The mean nearest-neighbour distance of Si3GeO8 (C2/m) should come to 1.7960 Å, within 0.0040 Å. I search over the biaxial strain in the (100) plane, with rigid-ion Morse in LAMMPS 22 Jul 2025. Runs are possible at -3, -1.5, 0, +1.5 and +3 % only.

First run, at 0 %: 1.8268 Å. Current result: too high. Because stretching a crystal usually moves its atoms apart, the next setting is -1.5 %. It gives 1.8066 Å. The last step went the right way, only not far enough. At -3 % the result is 1.7865 Å. There is no setting to report. The target sits between the results for the adjacent settings -3 % and -1.5 %, and neither is close enough. Of the two, -3 % is closer (1.7865 Å). On a straight line between them, 1.7960 Å corresponds to about -2.3 %.